Target: a volume per atom of 14.30 Å³ for Ta2O5 (Cmmm), within 0.01 Å³. The share of Ta replaced by Nb is varied, and each run is calculated with SevenNet-l3i5 in SevenNet 0.13.0. Runs can be made at 0, 25, 50, 75 and 100 % and at no other settings.

At 0 %, the first run yields 14.15 Å³. With the value of the first run too low at the extreme setting, the search can proceed in one direction only. It continues with 25 %, giving 14.22 Å³. Fitting a straight line to the last two runs puts the target near 54 %. At 50 %, the nearest available setting, the result is 14.30 Å³. With the target of 14.30 Å³ met within tolerance, no further run is needed. The search took three runs.